Adjusting the share of K replaced by Cs to reach a wanted lattice parameter a in K6ZnSe4 (P6_3mc)

The lattice parameter a of K6ZnSe4 (P6_3mc) depends on the share of K replaced by Cs. We look for the share of K replaced by Cs at which it equals 10.996 Å, within 0.010 Å. All runs use PBE in VASP. Runs are possible only at the settings 0, 50, 83.3 and 100 %.

Step 1: run at 100 %. The value is 11.056 Å.

The first setting lies at the end of the range. Its value is too high. So the search continues on the one side that is left, with 83.3 %. This gives 11.018 Å.

The direction is correct. The step was too small, so we try 50 %. This gives 10.958 Å.

No available setting meets the tolerance. The target 10.996 Å falls between the results for 50 % and 83.3 %, which are neighbours. We report 83.3 % as the closest, giving 11.018 Å. Linear interpolation puts the target near 71 %.